The question was at which biaxial strain in the (0001) plane Na6S5O (P31m) would have a minimum direct gap of 2.17 eV, to within 0.01 eV. Calculations with mBJ in VASP 6.6.1 were used to answer it. The crystal structures used here had been relaxed beforehand with PBEsol. Runs were possible only at the settings 0, +1.2, +2.4 and +3.6 %, so the calculations were limited to these values.

A first run was made at 0 %. It gave 2.25 eV.
The value from the first run was too high, and that run had been made at one end of the range of settings. This left only settings on one side, and of these +1.2 % was run next, giving 2.23 eV.
The direction was right but the step was too small. A run further on, at +3.6 %, gave 2.05 eV.
A straight line through the last two runs reached the target at about +2.0 %. The nearest available setting was +2.4 %, which gave 2.17 eV.
As this was close enough to 2.17 eV, the search was finished.